We want the biaxial strain in the (001) plane at which Mg2ZnCdS4 (I-42m) has a strain normal to the plane of 3.1 %, within 0.3 %. To find it, runs are made with PBE in VASP 6.6.1. A run may be requested at -2.4, -1.2, +1.2 and +2.4 %, but not at any other setting.

The search starts at -1.2 %. The result there is 1.6 %. The current value is too low. It is known that a crystal that is stretched in a plane usually gets thinner across it, so the appropriate next step is -2.4 %, for which the value is 3.2 %.

Since this is close enough to 3.1 %, the search ends at this point. Between the runs, the value should equal 3.1 % exactly at about -2.32 %, by interpolation.